Among 11 crystals that contain gallium, one with an entropy at 298 K of 38.6 J/(K·mol of atoms) (tolerance 0.9 J/(K·mol of atoms)) is sought. Each candidate is calculated in turn with PET-OMAD-S in UPET.

The table lists the mean nearest-neighbour distance of every candidate, as known from earlier calculations.

```
candidate	structure	mean nearest-neighbour distance (Å)
GaAlN2	Cm	1.91
GaInCu2Te4	I-4	2.60
YGa	Cmcm	2.80
Ga3AlAs4	R3m	2.45
Ga3AsP2	P3m1	2.37
GaAgO2	P6_3/mmc	2.02
Ga2O3	R-3c	1.93
LiGa2Ir	Heusler	2.60
Ga3InN4	Cm	1.97
Ga2Se3	R-3c	2.53
GaN	rock salt	2.11
```

Earlier results for crystals that contain gallium show that those with a larger mean nearest-neighbour distance mostly have a higher entropy at 298 K. This guides the choice.

1. Start with GaInCu2Te4: 42.5 J/(K·mol of atoms).
2. The result is too high. Ga3AlAs4, with the smaller mean nearest-neighbour distance of 2.45 Å, follows and gives 32.1 J/(K·mol of atoms).
3. The last two results, joined by a straight line, point to a mean nearest-neighbour distance near 2.54 Å. Ga2Se3, at 2.53 Å, comes nearest and gives 38.9 J/(K·mol of atoms).

So this crystal is the one sought.